The study seeks the biaxial strain in the (0001) plane at which InSe (P-6m2) has a minimum direct gap of 0.536 eV, within 0.040 eV. We run HLE17 in VASP to find it. Before these calculations, we relax the crystal structures with r2SCAN+D3(BJ). Runs are available at -1.2, 0, +1.2 and +2.4 % and at no other setting.

The first run, at 0 %, gives 0.870 eV.

Too high so far. Lacking a direction from a single run, we calculate at +2.4 % and obtain 0.452 eV.

The target lies between the results at 0 % and +2.4 %, so we run at +1.2 %, between them. It gives 0.656 eV.

Settings +1.2 % and +2.4 % are neighbours, and their results enclose the target of 0.536 eV. Neither result lies within the tolerance, so the search stops without a match. The nearest result belongs to +2.4 % (0.452 eV), and a straight line between the two reaches 0.536 eV at roughly +1.9 %.